## Search over strain along [001] under uniaxial stress for a target density of states near the Fermi level of La2NiO4 (I4/mmm)

I wanted to find the strain along [001] under uniaxial stress at which La2NiO4 (I4/mmm) had a density of states near the Fermi level of 0.295 states/eV per atom, to within 0.006 states/eV per atom, and ran PBEsol calculations in Quantum ESPRESSO to find it. I was limited to runs at 0, +1.5, +3 and +4.5 %, so no intermediate settings were tried.

My first run was at +3 %. It gave 0.311 states/eV per atom. The value was above the target, but a single run gave no direction, so I tried +1.5 % as well. That gave 0.282 states/eV per atom. I stopped once it was clear that no setting would work. +1.5 % and +3 % are neighbours, and their results enclosed 0.295 states/eV per atom, but neither came within the tolerance. A straight line through the two results crosses the target at about +2.2 %. The closest actual result was 0.282 states/eV per atom, for +1.5 %.